## Which of the crystals that contain lithium has the wanted band gap

Here are 11 crystals that contain lithium. We want one whose band gap comes to 3.6 eV, within 0.3 eV. Candidates are calculated one after another with PBEsol in VASP 6.6.1. Previous work has computed the formation energy for each candidate. The table collects these values.

<table>
<tr><th>candidate</th><th>structure</th><th>formation energy (eV/atom)</th></tr>
<tr><td>KLiNbCl6</td><td>F-43m</td><td>−1.48</td></tr>
<tr><td>Li3InSe2</td><td>Cmme</td><td>−0.63</td></tr>
<tr><td>Li2ZnCdF6</td><td>R3</td><td>−2.51</td></tr>
<tr><td>Na2LiF3</td><td>Immm</td><td>−2.76</td></tr>
<tr><td>LiYO2</td><td>P2_1/c</td><td>−3.03</td></tr>
<tr><td>LiBiO3</td><td>R3</td><td>−1.17</td></tr>
<tr><td>LiAlF4</td><td>Cmmm</td><td>−3.37</td></tr>
<tr><td>LiAgS</td><td>Pnma</td><td>−0.62</td></tr>
<tr><td>LiGa4Fe6</td><td>R-3m</td><td>−0.19</td></tr>
<tr><td>NaLiB2H8</td><td>Amm2</td><td>−0.30</td></tr>
<tr><td>LiScO2</td><td>P6_3/mmc</td><td>−2.92</td></tr>
</table>

Earlier results for crystals that contain lithium show a pattern. Those with a higher formation energy mostly have a smaller band gap. That helps steer the search.

The first candidate is LiYO2. Its band gap comes out at 4.2 eV.

That is too high, so the next candidate should have a higher formation energy. The choice is Na2LiF3, whose formation energy is −2.76 eV/atom. It gives 6.6 eV.

The guide misleads here. The result for Na2LiF3 moved away from the target, showing that the formation energy is not everything. We keep going. Being too high, the value calls for a higher formation energy. For LiBiO3, with −1.17 eV/atom, the result is 0.0 eV.

The result falls short. We turn to a crystal with a lower formation energy: Li2ZnCdF6, at −2.51 eV/atom. Its result is 3.8 eV.

That makes this crystal the answer. It took four runs to find it.